## A target band gap among crystals that contain selenium

One at a time, 11 crystals that contain selenium are calculated with PBEsol in Quantum ESPRESSO 7.5 until one shows a band gap of 1.81 eV, within 0.03 eV. The table below summarises the formation energy of the candidates, known from earlier calculations.

```
candidate,formation energy (eV/atom)
ZnPtTeSe (P4/mmm),-0.20
MgCd4Te2Se3 (R3m),-0.58
Sc8Te3Se5 (Imm2),-1.49
Zn2TeSe (R-3m),-0.27
Ba4SeO3 (Pm-3m),-2.16
HfSeSN2 (I-4m2),-0.21
Cd5PbSe4S2 (Cm),-0.51
Ge2PbTe2Se (P3m1),-0.22
CdCoSe2 (Cm),-0.15
Zn4Hg4Se3S5 (Cm),-0.45
Pb2SeS (R-3m),-0.55
```

Earlier results for crystals that contain selenium show that those with a higher formation energy mostly have a smaller band gap, which guides the choice among these candidates.

The first candidate is MgCd4Te2Se3, and its band gap comes out as 0.29 eV.

Too low a result calls for a lower formation energy, and Ba4SeO3, with -2.16 eV/atom, gives 1.80 eV.

The crystal thus meets the target within the tolerance, and the search ended.